Using PBE in VASP, I looked for the pressure at which the density of MgCu3S4 (P4mm) equals 4.10 g/cm³ to within 0.06 g/cm³. The settings available to me were limited to 0, 4, 8, 12 and 16 GPa.

I began with 8 GPa, which gives 4.41 g/cm³. So far the value was too high. It is well established that pressure raises the density, so the next setting to try was 0 GPa, and it gave 3.73 g/cm³.

The linear estimate from the last two runs is about 4.4 GPa. The nearest setting I can use is 4 GPa, which gives 4.12 g/cm³. Since this is within the tolerance, there was no need for another run.